I went looking among 12 sheets that contain selenium for one with a minimum direct gap of 1.68 eV (tolerance 0.04 eV), running the unnamed code with r2SCAN+D4 on one candidate after another. I already had the mean nearest-neighbour distance of every candidate from previous calculations, listed below.

\begin{tabular}{lrr}
\hline
candidate & form & mean nearest-neighbour distance (Å) \\
\hline
In6Te2Se3S & 2 layers & 2.6436 \\
In2SeS & 2 layers & 2.5844 \\
GaInSe2 & 2 layers & 2.5558 \\
MgSbSe3 & 3 layers & 2.5461 \\
In2TeSe & 3 layers & 2.7429 \\
AlIn3Se4 & 4 layers & 2.5429 \\
GaSe & single layer & 2.4443 \\
InSe & 3 layers & 2.6662 \\
In4TeSeS2 & single layer & 2.5838 \\
Ga3InSe4 & single layer & 2.4740 \\
Bi4SeS5 & single layer & 2.7784 \\
Ga4TeSeS2 & single layer & 2.3919 \\
\hline
\end{tabular}

The choice was guided by earlier results on sheets that contain selenium: those with a larger mean nearest-neighbour distance mostly have a smaller minimum direct gap. The first candidate was Ga4TeSeS2. Its minimum direct gap is 1.97 eV. That was too high. I tried Ga3InSe4 next, with a mean nearest-neighbour distance of 2.4740 Å, which is larger, and found 2.36 eV. Ga3InSe4 moved the result away from the target despite its mean nearest-neighbour distance, which shows that mean nearest-neighbour distance isn't the whole story. The search went on from there. Since the value is too high, we move to In6Te2Se3S, which has a larger mean nearest-neighbour distance (2.6436 Å). The result is 1.47 eV. A straight line through the last two results puts the target at a mean nearest-neighbour distance of about 2.6036 Å. Of the crystals left, In2SeS comes nearest (2.5844 Å), and it gave 1.67 eV. So this one fits, and I did not need to look further.